A screen of crystals that contain scandium by band gap

Which of 12 crystals that contain scandium had a band gap of 3.316 eV, within 0.100 eV? The band gap was calculated for one candidate at a time with PBE in Quantum ESPRESSO.

For each candidate, the formation energy was known from previous calculations. These values are collected in the following table.

\begin{tabular}{lrr}
\hline
candidate & structure & formation energy (eV/atom) \\
\hline
LaSc2 & cubic Laves & 0.271 \\
LaScO3 & cubic perovskite & -3.315 \\
Sc2Ga3BN6 & Cm & -0.752 \\
ScAu3 & P6\_3/mmc & -0.604 \\
ScBi3O6 & P-3m1 & -1.567 \\
Sc2BC2 & I4/mmm & -0.635 \\
YSc2AlN4 & P2/m & -1.510 \\
ScHgC2 & P4/nmm & 0.292 \\
Ca2ScTaO6 & P4/mmm & -3.044 \\
ScInAsN & P3m1 & -0.569 \\
LaScAl2O6 & P4/mmm & -3.035 \\
La5ScO9 & P3m1 & -3.337 \\
\hline
\end{tabular}

Earlier results for crystals that contain scandium showed that those with a higher formation energy mostly had a smaller band gap, and this guided the choice.

The search began with LaScAl2O6, which gave 1.979 eV. Too low, and the search moved to a lower formation energy, choosing La5ScO9 (−3.337 eV/atom), which gave 3.279 eV. With that result, the search had found its crystal after two runs.